## Selection of a crystal with a given minimum optical phonon frequency from a set of crystals with the wurtzite structure

Which of 11 crystals with the wurtzite structure has a minimum optical phonon frequency of 87.6 cm⁻¹, to within 9.0 cm⁻¹, is determined by calculating one candidate after another with PBE in ABINIT. Earlier calculations provide the mean nearest-neighbour distance of every candidate, as summarised in the table below.

| candidate | mean nearest-neighbour distance (Å) |
|---|---|
| SiC | 1.89 |
| GaAs | 2.49 |
| AlN | 1.90 |
| GaP | 2.38 |
| BN | 1.57 |
| InP | 2.58 |
| AlP | 2.38 |
| InN | 2.19 |
| GaN | 1.97 |
| CdS | 2.57 |
| GaSb | 2.69 |

In earlier results for crystals with the wurtzite structure, the mean nearest-neighbour distance and the minimum optical phonon frequency mostly change in opposite directions. This relation, limited to crystals with the wurtzite structure, served as a guide in the search.

Starting with GaP, a value of 76.9 cm⁻¹ is obtained. With the result below the target, InN is selected next for its smaller mean nearest-neighbour distance of 2.19 Å. This yields 83.7 cm⁻¹. As this value lies within the tolerance of the target, the search among the crystals was concluded with this candidate.